## Worked solution: a target volume per atom among crystals that contain boron

Question: which of these 11 crystals that contain boron reaches a volume per atom of 8.36 Å³, within 0.20 Å³? I answer it by calculating candidates one by one with revPBE+D3(BJ) in VASP. Known in advance is the mean atomic mass of each candidate, as follows.

```
candidate          mean atomic mass (u)
BP (zinc blende)                  20.89
HfB2 (P6/mmm)                     66.70
BAs (P4/mmm)                      42.87
MgB2 (P6/mmm)                     15.31
BAs (zinc blende)                 42.87
BN (R3m)                          12.41
BN (zinc blende)                  12.41
CaB2 (P6/mmm)                     20.57
TiB2 (P6/mmm)                     23.16
BAs (Pmmm)                        42.87
BN (P6_3/mmc)                     12.41
```

In earlier results for crystals that contain boron, the volume per atom is mostly larger when the mean atomic mass is higher. This tells me which candidate to try.

1. The first candidate is BAs (Pmmm). Its volume per atom is 14.36 Å³.
2. Too high. I move to a lower mean atomic mass and choose BN (R3m) (12.41 u), which gives 8.45 Å³.

This crystal meets the requirement, and the search ends.